# The volume per atom of HfSiO4 (F-43m) as a function of the strain along [111] under uniaxial stress

Calculations with UPET, using PET-OMat-S, are employed to determine the strain along [111] under uniaxial stress at which the volume per atom of HfSiO4 (F-43m) equals 23.26 Å³ to within 0.01 Å³. Calculations are, however, available only at -3.6, -2.4, -1.2 and 0 %, so the answer must be drawn from these settings alone.

A first calculation at 0 % produces 23.34 Å³. It is known that stretching a crystal usually gives it more volume. As the result obtained so far is too high, the search moves accordingly to -1.2 %, where the value is 23.27 Å³. As this is within the tolerance of the target, the search is complete, having required two runs in all.